Sheets that contain tantalum: a search by density of states near the Fermi level

Among 12 sheets that contain tantalum, which one has a density of states near the Fermi level of 0.34 states/eV per atom, within 0.02 states/eV per atom? Calculations with PBEsol in CP2K check one candidate at a time.

Each candidate has a known mean nearest-neighbour distance from earlier calculations. See the table.

<table>
<tr><th>candidate</th><th>mean nearest-neighbour distance (Å)</th></tr>
<tr><td>TaNb2O6</td><td>1.994</td></tr>
<tr><td>TaNb2S6</td><td>2.445</td></tr>
<tr><td>TiTaSe2S2</td><td>2.479</td></tr>
<tr><td>TaSe2</td><td>2.596</td></tr>
<tr><td>Ta3Se4S2</td><td>2.512</td></tr>
<tr><td>TaNb2Se6</td><td>2.580</td></tr>
<tr><td>TaMo3S8</td><td>2.404</td></tr>
<tr><td>TaWTe4</td><td>2.754</td></tr>
<tr><td>TaNb2Te6</td><td>2.785</td></tr>
<tr><td>TaMo3Te8</td><td>2.744</td></tr>
<tr><td>HfTaTe2S2</td><td>2.590</td></tr>
<tr><td>TaSnSe2S2</td><td>2.532</td></tr>
</table>

Among sheets that contain tantalum, earlier results link mean nearest-neighbour distance and density of states near the Fermi level. A larger mean nearest-neighbour distance mostly means a higher density of states near the Fermi level. We pick candidates on that basis.

Start with TaSnSe2S2. The result is 0.49 states/eV per atom. The value is too high. A smaller mean nearest-neighbour distance should help, so we try TaMo3S8 (2.404 Å). It gives 0.28 states/eV per atom. A straight line through the last two results puts the target at a mean nearest-neighbour distance of about 2.441 Å. Of those left, TaNb2S6 comes nearest, with 2.445 Å. It gives 0.48 states/eV per atom. Answer: none. After three runs, the wanted mean nearest-neighbour distance should fall between 2.404 Å and 2.445 Å. None of the remaining candidates has a mean nearest-neighbour distance in that interval. The nearest result was TaMo3S8's, at 0.28 states/eV per atom.